We sought the strain along [111] under uniaxial stress at which the minimum direct gap of GaAs (zinc blende) reached 0.237 eV to within 0.010 eV, using PBE calculations in VASP. The available runs covered -4.5, -3, -1.5 and 0 % and no other settings.

We started at -3 %, which gave 0.204 eV. The value was below the target, and the direction was not yet known, so we tried -4.5 % next. This gave 0.273 eV. The search ended without a match. -4.5 % and -3 % were adjacent settings whose results bracketed 0.237 eV, yet both fell outside the tolerance. -3 % came closest with 0.204 eV. Linear interpolation put the target at roughly -3.7 %.